Among 15 crystals of three elements, we look for an electronic permittivity of 5.4, within 0.1. The electronic permittivity of each candidate is calculated in turn, with PBE in ABINIT.

The following table gives the minimum direct gap for each candidate, as obtained in earlier calculations.

| candidate | structure | minimum direct gap (eV) |
|---|---|---|
| Li2BrCl | R-3m | 5.00 |
| Al5GaN6 | P31m | 3.63 |
| Na3I2Cl | P-3m1 | 3.27 |
| Cs2IBr | P4/mmm | 3.74 |
| KNO3 | R3m | 3.00 |
| CaCN2 | R-3m | 4.36 |
| CaHBr | P6_3/mmc | 3.48 |
| NbGaO4 | Cmmm | 1.60 |
| SrTiO3 | cubic perovskite | 2.23 |
| CaHI | P6_3/mmc | 3.35 |
| BaTiO3 | R3m | 3.09 |
| Al5InN6 | P31m | 2.94 |
| InPS4 | I-4 | 2.42 |
| Al5InP6 | P31m | 2.08 |
| NaLiS | half-Heusler | 3.04 |

The search is guided by a trend seen in earlier results for crystals of three elements, where a larger minimum direct gap mostly goes with a lower electronic permittivity. The search starts at Al5InN6, and the electronic permittivity we obtain is 5.0. That is too low, so we turn to a crystal with a smaller minimum direct gap: InPS4, with 2.42 eV. It gives 5.4. This result agrees with 5.4 within the tolerance, and the search ends with this crystal after two runs.